Target: a bulk modulus of 150.2 GPa, within 8.0 GPa, among 10 crystals that contain titanium. Each candidate is calculated separately with PET-OMat-S in UPET. Here is the formation energy for each candidate, taken from earlier calculations.

```
candidate   structure  formation energy (eV/atom)
Ti2Mo2C3          R3m                      -0.370
TiMnCo4Sn2     P4/mmm                      -0.244
Ti2TaC2N         I4mm                      -1.118
TiRuWC         P6_3mc                      -0.349
TiAl6Ni          C2/m                      -0.283
SrTiNi2Bi2        R3m                      -0.337
Ti3W3C5            Cm                      -0.520
ZrTiN2         P4/mmm                      -1.731
TiAl3Ni3Mo        R3m                      -0.344
MgTiBi2S6          R3                      -0.796
```

Past results on crystals that contain titanium point one way. A higher formation energy usually comes with a lower bulk modulus, and that helps decide what to try. Ti3W3C5 goes first and comes out at 221.7 GPa. That's too high, so next is a crystal with a higher formation energy: TiMnCo4Sn2, at -0.244 eV/atom. It gives 156.1 GPa. That matches the target of 150.2 GPa, and the search is done after two runs.